Among 11 crystals that contain phosphorus, we look for a mean nearest-neighbour distance of 2.30 Å, within 0.02 Å. Calculations with PBE in VASP 6.6.1 handle one candidate at a time.

For every candidate, the mean atomic mass is already known:

| candidate | structure | mean atomic mass (u) |
|---|---|---|
| AlGa2In3As4P2 | C222 | 73 |
| Cd3SbP | Cmme | 98 |
| VMoP2 | P-6m2 | 52 |
| GaIn2P3 | Imm2 | 65 |
| MgGePN | P3m1 | 35 |
| GaIn4As4P | Cm | 86 |
| Sr2ZrP4C | C2/m | 50 |
| Al2GaInP4 | Cm | 45 |
| Al3AsP2 | Cc | 36 |
| Al6GaAs6P | R3m | 51 |
| InB2P3 | P3m1 | 38 |

In earlier results for crystals that contain phosphorus, those with a higher mean atomic mass mostly had a larger mean nearest-neighbour distance. This rule shapes which candidate comes next.

The first candidate is MgGePN. Its mean nearest-neighbour distance comes out at 2.05 Å.

That is too low, so the next candidate should have a higher mean atomic mass. The choice is GaIn2P3, whose mean atomic mass is 65 u. It gives 2.45 Å.

The last two results define a straight line. It reaches the target at a mean atomic mass of roughly 54 u. VMoP2, at 52 u, is the nearest candidate left, and it gives 2.43 Å.

The result is too high. The next pick is InB2P3, with a lower mean atomic mass of 38 u. It returns 2.06 Å.

By a linear estimate, the target sits at a mean atomic mass of about 47 u. The best match left is Al2GaInP4, whose mean atomic mass is 45 u. The calculation gives 2.40 Å.

Here the search comes to an end. The results and the guiding rule suggest that the mean atomic mass of the wanted crystal lies between 38 u and 45 u. Every untried candidate lies outside that range. The best result, 2.40 Å, belonged to Al2GaInP4. That closes the search after five runs.